**The strain along [1-100] under uniaxial stress at which Ga4TeSe3 (P6_3mc) reaches a given volume per atom**

Let us ask at what strain along [1-100] under uniaxial stress the volume per atom of Ga4TeSe3 (P6_3mc) equals 25.214 Å³, allowing a tolerance of 0.009 Å³. The answer comes from calculations with LDA, made in SIESTA 5.4.2. Calculations are available only at the following settings: 0, +0.5, +1 and +1.5 %.

We begin at +1 % and obtain 25.295 Å³. It helps here to recall that stretching a crystal usually gives it more volume. The value obtained so far is too high, so the next run uses 0 %, on the side this indicates, and yields 25.159 Å³. By a linear estimate from the two latest runs the target lies at about +0.40 %, so the next run is made at +0.5 %, the nearest setting available. It gives 25.216 Å³. The target of 25.214 Å³ is thus met within the tolerance, and the search ends.